### Lattice parameter a of Ga2In2AsP3 (R3m) as a function of share of Ga replaced by Al

At which share of Ga replaced by Al does the lattice parameter a of Ga2In2AsP3 (R3m) reach 7.0071 Å, within 0.0008 Å? We answer this with MACE-MPA-0+D3(BJ) calculations in MACE. Calculations are available only at 0, 25, 50, 75 and 100 %.

At 100 %, the result is 6.9985 Å. An end setting was tried first, and its result fell below the target. Settings on one side are left, so 50 % is run next, yielding 7.0056 Å. Moving further in the same direction, to 0 %, yields 7.0166 Å. The target falls between 0 % and 50 %. The intermediate setting 25 % gives 7.0076 Å. This is within tolerance, and the search ends. An exact 7.0071 Å would follow at about 31.2 %, interpolated between runs.